RbCl (rock salt): finding the right share of Cl replaced by I for a target mean nearest-neighbour distance

Looking for the share of Cl replaced by I that puts the mean nearest-neighbour distance of RbCl (rock salt) at 3.492 Å to within 0.020 Å, using PET-OMAD-S calculations in UPET 0.3.1. The available settings are limited to 0, 25, 50, 75 and 100 %, and the answer must be sought among these.

We started at 25 % and got 3.397 Å. That is too low, and one run doesn't show which way to go, so we tried 0 % next. It gives 3.272 Å. A straight line through the last two runs hits the target at about 44 %. The nearest available setting is 50 %, which gives 3.495 Å. That matches 3.492 Å within the tolerance. Search finished.

Below is the full list of runs described above, kept in run order.

| share replaced (%) | mean nearest-neighbour distance (Å) |
|---|---|
| 25 | 3.397 |
| 0 | 3.272 |
| 50 | 3.495 |